Objective: a volume per atom of 10.866 Å³ ± 0.020 Å³ for TaNb7C8 (P2/m), reached by adjusting the biaxial strain in the (001) plane. Method: PBEsol, run in VASP 6.6.1. The available settings are limited to -1, 0, +1 and +2 %, and no runs are possible in between.

Starting at 0 %, the result is 10.997 Å³.

Status: the value is too high. It is known that stretching a crystal usually gives it more volume. Setting -1 % lies on the side this indicates, and its result is 10.856 Å³.

This agrees with the target within tolerance, which ends the search.

An interpolation between the runs places exactly 10.866 Å³ at about -0.93 %.